Our task is to find, among 16 crystals that contain gallium, a crystal whose band gap is 3.346 eV, within 0.200 eV. We use PBE0 in VASP 6.6.1 and calculate one candidate after another. The crystal structures themselves come from an earlier relaxation with PBEsol, a separate method. The mean atomic mass is already known for every candidate. Here it is:

| candidate | structure | mean atomic mass (u) |
|---|---|---|
| Ga5InAs4P2 | Pm | 68.8 |
| ScAlGa2Se6 | R3 | 68.5 |
| YGaO3 | R3c | 41.3 |
| ScAl2GaN4 | P4mm | 28.1 |
| TaGaCd2Bi4 | Pmm2 | 163.9 |
| Ga4InP5 | R3m | 54.9 |
| Lu3GaO6 | R3 | 69.1 |
| Ga5SbAs2P2 | I-4m2 | 68.2 |
| GaCuW2O8 | P2 | 52.4 |
| AlGa7Sb2P6 | Pm | 59.0 |
| GaTlCu2S4 | I-4 | 66.2 |
| Ga2AsP | P-4m2 | 61.3 |
| Ga3SbAs2 | Imm2 | 80.1 |
| Ga3InAs4 | P-4m2 | 78.0 |
| Sc2AlGa3N6 | P3m1 | 34.2 |
| AlGaIn2Sb4 | R3m | 101.7 |

Earlier results tell us something useful about crystals that contain gallium: when the mean atomic mass is higher, the band gap is mostly smaller. This guides which candidate we pick.

1. We start with Ga4InP5. Its band gap comes out as 2.697 eV.
2. The value is below the target. We move to a lower mean atomic mass and pick Sc2AlGa3N6, with 34.2 u, which gives 3.350 eV.

So this is the crystal we were looking for, and the search stops here after two runs.